# Search over biaxial strain in the (010) plane for a target strain normal to the plane in ZnCdSnO4 (Imma)

At which biaxial strain in the (010) plane does the strain normal to the plane of ZnCdSnO4 (Imma) come to 0.57 %, within 0.10 %? Calculations with PET-MAD-S 1.6 in UPET are used to answer this. Only the settings -1.6, -0.8, +0.8 and +1.6 % were available for the runs.

Starting at +0.8 %, the calculation gives -0.61 %.
With the value too low, the choice of the next setting follows from the fact that a crystal that is stretched in a plane usually gets thinner across it. It is -1.6 %, with a result of 1.31 %.
A straight line through the last two runs reaches the target at about -0.67 %. The nearest available setting is -0.8 %, which gives 0.63 %.
That result lies close enough to 0.57 %, so no further run is needed.